The aim is to set the biaxial strain in the (110) plane so that Ti2C (Fd-3m) reaches a density of 4.629 g/cm³, to within 0.010 g/cm³. Calculations with PBEsol in Quantum ESPRESSO are used for this. We can only run the calculations at -1.6, -0.8, 0, +0.8 and +1.6 %.

We start at 0 %. The result is 4.583 g/cm³. The result so far is too low. Physics gives a guide here: stretching a crystal usually lowers its density. Following it, we choose −1.6 % and obtain 4.687 g/cm³. Fit a straight line to the last two points. It meets the target at about −0.71 %. So the next run is at −0.8 %, the nearest setting, and gives 4.635 g/cm³. The target is met, so the search finishes.